Here we have 15 films that contain titanium, and we want the one whose density of states near the Fermi level is 0.472 states/eV per atom, give or take 0.030 states/eV per atom. The density of states near the Fermi level of each candidate gets calculated with PBEsol in VASP, one after the other. From earlier calculations we already know the mean nearest-neighbour distance of each candidate:

```
candidate       crystal structure                     film  mean nearest-neighbour distance (Å)
TiAlW(001)                   Fmm2                   20.9 Å                               2.6600
Ti2TaWN2(110)                P4mm                    4.3 Å                               2.0013
TiTa2W2C5(110)             I4/mmm                    6.6 Å                               2.1034
Ti11Ta2(0001)                   –  12 Å, Ta at the surface                               2.6183
TiMoN(110)                   Imma                    5.9 Å                               1.9631
Ti2NbCN2(001)                Immm                   18.3 Å                               2.1044
TiTaAl3Co(010)               Amm2                    5.6 Å                               2.5529
Ti3CN2(010)                  Cmmm                   19.1 Å                               2.0812
NaLiTi2O4(010)               C2/m                    5.8 Å                               1.9680
TiAg(110)                  P4/nmm                    4.1 Å                               2.7245
TiNbCN(11-20)                 R3m                    4.6 Å                               2.0787
Ti5NbN6(100)                 C2/m                   12.7 Å                               2.0650
HfTiSiGe(010)              P2_1/m                    5.5 Å                               2.5240
HfTiCN(110)                P4/mmm                    8.9 Å                               2.1290
TiAlCuIr(110)                   –   8 Å, Ti at the surface                               2.5277
```

Going by earlier results for films that contain titanium, those whose mean nearest-neighbour distance is larger mostly have a density of states near the Fermi level that is higher. That steers the next pick.

Our first calculation is for Ti5NbN6(100), which comes to 0.412 states/eV per atom.

The result lies below the target. The next candidate therefore has a larger mean nearest-neighbour distance, namely HfTiCN(110) at 2.1290 Å, and gives 0.256 states/eV per atom.

So HfTiCN(110) is a step the wrong way, which tells us there's more to this than the mean nearest-neighbour distance. With the result too low, I selected TiAlCuIr(110), which has a larger mean nearest-neighbour distance of 2.5277 Å. It yielded 0.619 states/eV per atom.

The value is too high. A crystal with a smaller mean nearest-neighbour distance is taken next, HfTiSiGe(010) (2.5240 Å), and gives 0.490 states/eV per atom.

So the search ends at HfTiSiGe(010), with 0.490 states/eV per atom, after four runs.